### Finding the biaxial strain in the (110) plane that gives C (diamond) the wanted electronic permittivity

Target: an electronic permittivity of 5.894 for C (diamond), within 0.010, to be reached by adjusting the biaxial strain in the (110) plane. Runs use PBEsol in VASP. Runs are possible only at -3, -1.5, 0, +1.5 and +3 %.

Starting at -3 %: 5.816. First run at an end of the range: too low. Remaining settings all lie on one side, and 0 % is next, with 5.873. Drawing a straight line through the last two results puts the target near +1.1 %. Next run at +1.5 %, the nearest available, gives 5.924. No available setting gives 5.894 within the tolerance. Between the neighbours 0 % and +1.5 % it would be reached at about +0.6 %, judging by a straight line through their results. Closest run: 0 %, 5.873.